# The longitudinal speed of sound of CaF2 (fluorite) as a function of share of Ca replaced by Cd

The target is a longitudinal speed of sound of 5.735 km/s for CaF2 (fluorite), within 0.100 km/s. We calculate with PBEsol in VASP to locate the share of Ca replaced by Cd that gives it. Runs are available at 0, 25, 50, 75 and 100 % and at no other setting.

At 0 %, the first calculation yields 6.654 km/s. With the first run at an end setting already too high, the search continues in the one direction left open. It tries 25 % and obtains 6.000 km/s.

The step helps but not enough. A run further on, at 50 %, returns 5.520 km/s. No available setting meets the tolerance. The neighbouring settings 25 % and 50 % bracket the target of 5.735 km/s, yet both miss it. Of the two, 50 % comes closest at 5.520 km/s. Linear interpolation places the target at about 39 %.